The aim is to locate the pressure for which the lattice parameter a of SnF4 (C2/c) comes to 9.83 Å within 0.03 Å, using r2SCAN+D3(BJ) in the unnamed code. Runs are only possible at 0, 1, 2, 3 and 4 GPa, so the answer has to come from one of those settings.

The first run, at 3 GPa, gives 9.41 Å. At this point the result is too low. We know that pressure usually shortens the lattice parameters, so the search moves to 2 GPa, and that run gives 9.51 Å.

The change was in the right direction, though not enough of it, so the next run continues to 1 GPa. The result is 9.64 Å. Drawing a straight line through the two most recent points puts the target near −0.5 GPa, so the next run is at 0 GPa, the closest setting available, and it yields 9.83 Å. This is close enough to the target of 9.83 Å, and the search ends after four runs.